The aim is to find, among 15 crystals that contain nitrogen, one whose band gap comes to 5.5 eV, within 0.2 eV. I ran HSE06 in Quantum ESPRESSO 7.5 for one candidate at a time. The geometries were relaxed with PBEsol in a separate step before I ran these calculations. Here are the candidates with their mean atomic mass, which I had before the search.

```
candidate   structure  mean atomic mass (u)
NaNO3            R-3c                 17.00
KCNO              R3m                 20.28
ScAl2B3N6        P31m                 17.95
YN          rock salt                 51.46
Li4PC2N3         Amm2                 12.48
Si3N4          P6_3/m                 20.04
Sc2AlB3N6        P31m                 19.45
Hf2SN2       P6_3/mmc                 83.41
Zr2SN2       P6_3/mmc                 48.50
Ba2HN           P-3m1                 72.42
Ba4Sr2H3N3       C2/m                 64.13
BaSr5H3N3        P31m                 51.71
BN           wurtzite                 12.41
AlBN2          Pmc2_1                 16.45
ScBN2            P3m1                 20.95
```

Earlier results show that, among crystals that contain nitrogen, a higher mean atomic mass mostly goes with a smaller band gap. This guided which candidate I tried next.

The search began with Sc2AlB3N6, which gave a band gap of 3.6 eV. The value lies below the target, so I went on to BN, whose mean atomic mass is lower (12.41 u). It gave 6.6 eV. From a linear estimate through the last two results, the target lies near a mean atomic mass of 14.99 u. The closest remaining candidate is AlBN2, at 16.45 u. It gave 5.4 eV. That matches the target of 5.5 eV within the tolerance, which makes this crystal the one sought. The search took three runs.